We looked for the share of W replaced by Nb that brings the lattice parameter c of W2SeS3 (P3m1) to 12.145 Å, with a tolerance of 0.010 Å, using PBE+D3(BJ) in the unnamed code. Only the settings 0, 25, 50, 75 and 100 % were possible for the runs.

The run at 25 % comes out at 12.186 Å.

This is higher than we want, and we need a second point to see which way to go. At 0 % we get 12.299 Å.

The direction was wrong. On the other side, at 50 %, the result is 12.142 Å.

That lies within the tolerance of the target, so no more runs are needed.